## Finding which of the crystals of space group C2/c that contain nitrogen reach a wanted minimum direct gap

A minimum direct gap of 2.64 eV, within 0.07 eV, is the target. The 9 candidates are crystals of space group C2/c that contain nitrogen, and each is calculated individually with PBE in VASP.

The mean atomic mass of each candidate is already known and listed below.

\begin{tabular}{lr}
\hline
candidate & mean atomic mass (u) \\
\hline
Mg3In2N4 & 39.84 \\
Ca3In2N4 & 45.10 \\
ScAlGaN3 & 30.61 \\
Mg3Al2N4 & 20.32 \\
Mg3Ga2N4 & 29.82 \\
Y2C2N4O & 30.43 \\
YScGaN3 & 40.93 \\
Ca3Sc2N4 & 29.57 \\
ScGaInN3 & 45.25 \\
\hline
\end{tabular}

Among crystals of space group C2/c that contain nitrogen, a higher mean atomic mass mostly goes with a smaller minimum direct gap, as earlier results show. The search uses this to choose the next candidate.

The first candidate is Mg3Ga2N4. Its minimum direct gap comes out as 1.39 eV.

Since the result is too low, Mg3Al2N4 is chosen next for its lower mean atomic mass of 20.32 u. It yields 2.68 eV.

This crystal is therefore the one that was sought.